Using Stillinger-Weber in LAMMPS 22 Jul 2025, we look for the share of Cd replaced by Hg at which CdSe (wurtzite) reaches a density of 7.617 g/cm³, allowing a deviation of 0.100 g/cm³. We cannot choose the setting freely, because runs are possible only at 0, 25, 50, 75 and 100 %.

We start at 25 % and obtain 6.375 g/cm³.

This value lies below the target. One run alone does not tell us in which direction to go, so we try 0 % next and obtain 5.740 g/cm³.

A straight line through the last two runs reaches the target at about 74 %. The nearest setting available is 75 %, which gives 7.627 g/cm³.

This is within the tolerance of the target, so the search ends here.